### Selecting from films with (110) faces by surface energy

Our target is a surface energy of 0.32 J/m², with a tolerance of 0.07 J/m². The candidates are 15 films with (110) faces. We compute their surface energies one by one with r2SCAN in the unnamed code.

Earlier calculations provide one number per candidate, the mean nearest-neighbour distance. The table shows them.

```
candidate      crystal structure    film  mean nearest-neighbour distance (Å)
MgNi2Sn(110)             Heusler   6.5 Å                               2.5570
BeO(110)                P4_2/mnm  11.4 Å                               1.5835
V2In(110)                 I4/mmm  11.2 Å                               2.5177
MgO(110)               rock salt   6.0 Å                               1.9920
BSbO4(110)              I4_1/amd   6.7 Å                               1.5914
Pb7Se2S5(110)               C2/m   8.2 Å                               2.7409
Hf3CN2(110)               I4/mmm   4.6 Å                               2.1962
Pt(110)                      fcc  12.5 Å                               2.7041
In(110)                      bcc  15.8 Å                               3.2177
HgTe(110)            zinc blende  11.5 Å                               2.7982
KNaSe(110)          half-Heusler   5.2 Å                               2.9695
YPO4(110)               I4_1/amd  12.2 Å                               1.6669
AlAgSe2(110)               I-42d   8.5 Å                               2.4119
Ca(110)                      fcc   5.9 Å                               3.7922
Hf2TiC3(110)              I4/mmm  11.3 Å                               2.2024
```

For films with (110) faces, earlier results link the mean nearest-neighbour distance to the surface energy. A larger mean nearest-neighbour distance mostly comes with a lower surface energy. The search follows this trend.

The search begins with Hf2TiC3(110), which gives 1.75 J/m². We are above the target. We therefore move to a larger mean nearest-neighbour distance. The candidate In(110) has 3.2177 Å and gives 0.36 J/m². The tolerance is met. We have found the crystal after two runs.